## On the biaxial strain in the (11-20) plane required for a given density of MgZnO2 (R-3m)

The question considered here is which biaxial strain in the (11-20) plane gives MgZnO2 (R-3m) a density of 5.289 g/cm³, to within 0.010 g/cm³. It is answered with PBEsol calculations carried out in VASP 6.6.1. The set of settings at which calculations were possible is limited to -1.5, -0.75, 0, +0.75 and +1.5 %.

The search begins at -0.75 %, where the value obtained is 5.347 g/cm³. At this stage the result is too high. It is known that stretching a crystal usually lowers its density, and the search therefore moves to +0.75 %. This setting gives 5.242 g/cm³.

A straight line through the preceding two runs meets the target at approximately +0.08 %. Since 0 % is the nearest setting available, the calculation is made there, giving 5.295 g/cm³. This lies within the tolerance around the target of 5.289 g/cm³, and the search ends after three runs.